There are 15 crystals that contain lithium to choose from. The target is a maximum zone-centre phonon frequency without LO shift of 288.2 cm⁻¹, with a tolerance of 30.0 cm⁻¹. The candidates are calculated one after another with MACE-MPA-0 in MACE. Earlier calculations provide the mean nearest-neighbour distance of all candidates. These values are listed below.

| candidate | structure | mean nearest-neighbour distance (Å) |
|---|---|---|
| LiBS2 | R3m | 1.98 |
| LiLaSn2O6 | Pmm2 | 2.11 |
| Li2ZrNiO4 | C2/m | 2.08 |
| Li4FeCuO4 | P2/m | 2.00 |
| Li2La2Si3O10 | I4/mmm | 1.86 |
| LiAgB2Se4 | I-4 | 2.23 |
| LiZnGe | P6_3mc | 2.61 |
| Li3N | P6_3/mmc | 2.05 |
| LiMgP | Pnma | 2.56 |
| Li2GaInS4 | I-4 | 2.37 |
| Li4Cu4As3P | Amm2 | 2.48 |
| LiOsGe2O6 | Fm-3m | 2.07 |
| Li2MgNb2O7 | I4/mmm | 2.05 |
| Li2TaNbO6 | Fm-3m | 2.15 |
| Li3Ge | Fm-3m | 2.70 |

We use a trend to guide the search. For crystals that contain lithium, earlier results link a larger mean nearest-neighbour distance to a lower maximum zone-centre phonon frequency without LO shift in most cases.

1. First, LiBS2 is calculated. The result is 772.9 cm⁻¹.
2. The last result is above the target. So I looked for a larger mean nearest-neighbour distance. Li4Cu4As3P has a mean nearest-neighbour distance of 2.48 Å and gives 307.2 cm⁻¹.

This crystal meets the target. No further candidates need to be checked.